The question is which biaxial strain in the (001) plane brings the volume per atom of Ag3Au3Sn2 (Amm2) to 19.51 Å³, within 0.03 Å³. Calculations with MACE-MPA-0 in MACE answer it. Runs are possible only at -3.6, -2.4, -1.2 and 0 %.

The first run, at -2.4 %, gives 19.35 Å³.

The value so far is too low. It is known that stretching a crystal usually gives it more volume. This points to 0 %. The run there gave 19.59 Å³.

A straight line through the last two results points to roughly -0.8 %. The next run uses -1.2 %, the nearest setting. It yields 19.46 Å³.

No setting meets the target. The neighbouring settings -1.2 % and 0 % bracket 19.51 Å³. Neither result is within the tolerance. The closer one is -1.2 %, at 19.46 Å³. A straight line between the two reaches 19.51 Å³ at about -0.7 %.